**The biaxial strain in the (0001) plane required for a chosen mean nearest-neighbour distance in Bi3SbTe6 (R3m)**

Target: a mean nearest-neighbour distance of 3.075 Å for Bi3SbTe6 (R3m), give or take 0.002 Å. The setting to find is the biaxial strain in the (0001) plane. Calculations are done with PBE+D3(BJ) in VASP 6.6.1. The available settings are -2, -1, 0, +1 and +2 %. There are no runs at any other setting.

We start at 0 %. That gives 3.084 Å. The value so far is too high. Since stretching a crystal usually moves its atoms apart, the next setting to try is -2 %, on the side that this points to. It gives 3.066 Å. A straight line through the last two runs reaches the target at about -1.0 %. The nearest available setting is -1 %, which gives 3.075 Å. This lies within the tolerance of the target, and the search is done.